### ZnS (P6_3mc): finding the shear strain between [1-100] and [11-20] that gives the wanted band gap

The question is at what shear strain between [1-100] and [11-20] the band gap of ZnS (P6_3mc) reaches 1.814 eV, to within 0.008 eV. It is answered by calculations with optB88-vdW in VASP 6.6.1. For reference, the available settings are 0, +2.25, +4.5 and +6.75 %, and no others.

A first calculation at 0 % comes out at 1.988 eV. Value too high on the first run, at the limit of the range. With only one side left to try, +2.25 % is the obvious next step. It returns 1.939 eV. On a straight line through the last two results, the target would lie at about +8.0 %. The nearest setting to hand is +6.75 %. It gives 1.818 eV. This meets the target of 1.814 eV to within the tolerance, and the search ends.